### Tuning the maximum zone-centre phonon frequency without LO shift of HfN (NiAs type) by strain along [0001] under uniaxial stress

The question addressed here is at which strain along [0001] under uniaxial stress the maximum zone-centre phonon frequency without LO shift of HfN (NiAs type) comes to 607.8 cm⁻¹ within 4.0 cm⁻¹. Calculations with r2SCAN in VASP provide the answer. Calculations are available only at the settings 0, +1.2, +2.4 and +3.6 %.

The opening run is made at 0 % and gives 655.8 cm⁻¹. The value from the first run, made at the end of the available range, is too high. The search accordingly moves to the settings that remain on one side, beginning with +2.4 %, which gives 605.1 cm⁻¹. The setting +2.4 % satisfies the target, giving 605.1 cm⁻¹. In total, two runs were made.